Which of these 11 crystals that contain aluminium has a band gap of 2.368 eV, within 0.100 eV? We calculate the band gap one candidate at a time with LDA in SIESTA. Structure relaxation was done first, with HSE06, and the values here build on those structures. Listed below is the known mean atomic mass for each of the candidates.

```
candidate	mean atomic mass (u)
Mg2AlAgS4 (Aem2)	38.96
CaAl2O4 (P2_1/m)	22.58
AlBiO3 (R3c)	56.79
Mg2AlAgS4 (Ama2)	38.96
AlGaAu2Se4 (I-4)	100.82
AlHgNO (Pmma)	64.39
Al2GaBiO6 (R3)	42.87
AlGa2Ag3S6 (P31m)	56.87
AlCdAgTe3 (Cm)	105.01
AlWO4 (C2/m)	45.80
MgAl4As4Se (R3m)	51.09
```

The choice follows a trend seen for crystals that contain aluminium. Earlier results show that a higher mean atomic mass mostly comes with a smaller band gap.

First up is AlWO4, which gives 1.041 eV. Since that is too low, we choose CaAl2O4, with a lower mean atomic mass of 22.58 u, and obtain 4.967 eV. Too high. We move to a higher mean atomic mass and take Al2GaBiO6, with 42.87 u, which gives 2.550 eV. Look at the interval first. The rule and the results put the wanted mean atomic mass between 42.87 u and 45.80 u. Then look at what is still untried: none of it lands in that interval. That leaves Al2GaBiO6 as the closest result, at 2.550 eV, after three runs.